The question is at which biaxial strain in the (001) plane the band gap of AlAs (zinc blende) reaches 1.492 eV, within 0.010 eV. This can be answered with calculations using LDA in PySCF. For the structures themselves, a relaxation with PBEsol was done first, and these calculations start from it. Only the following settings can be run: 0, +0.75, +1.5 and +2.25 %.

At 0 % the result is 1.571 eV.

The first run used a setting at one end of the range, and its value came out too high. That leaves only the settings on one side, so the next run uses +0.75 %. It gives 1.485 eV.

This result is close enough to 1.492 eV, and the search ends after two runs.

Between the runs, an interpolation gives about +0.689 % as the setting for exactly 1.492 eV.